Strain along [001] under uniaxial stress required for a target volume per atom of Cd6TeSe2S3 (Cm)

Target: a volume per atom of 27.34 Å³ for Cd6TeSe2S3 (Cm), within 0.01 Å³, set by strain along [001] under uniaxial stress. Runs use PBEsol in VASP. Calculations are available only at -1.5, -1, -0.5 and 0 %.

A first run at 0 % yields 27.37 Å³. The value so far is too high. Since stretching a crystal usually gives it more volume, the next setting is -1 %, which gives 27.30 Å³. The last two runs, joined by a straight line, reach the target at about -0.43 %. The run at -0.5 %, the nearest setting, yields 27.33 Å³. This meets the target within the tolerance, and no further runs are needed.